This search looks for the share of Mo replaced by Ag that gives MoP2 (Cmc2_1) a distance to the site's neighbours of 2.6706 Å. The tolerance is 0.0100 Å. Each run uses PBEsol in the unnamed plane-wave code. The search is limited to 0, 8.33, 12.5 and 25 %. Runs cannot be made at any other setting.

The first run is at 8.33 %. It gives 2.5786 Å. The value is below the target. One run does not show which way to go. So a second run is made at 25 %, giving 2.6772 Å. This is within the tolerance. The search ends. By interpolation, the setting for exactly 2.6706 Å is about 23.88 %.